To establish the biaxial strain in the (0001) plane at which the mean nearest-neighbour distance of Ni3TeO6 (R3) equaled 2.007 Å to within 0.002 Å, a series of PBEsol calculations was run in VASP 6.6.1. Only the settings -2, -1, 0, +1 and +2 % were available for the calculations.

At +1 %, the initial run resulted in 1.996 Å. The value obtained so far was too low. Since stretching a crystal usually moves its atoms apart, the search moved to +2 %, which gave 2.006 Å. The target of 2.007 Å was thus met within the tolerance, and no further runs were made.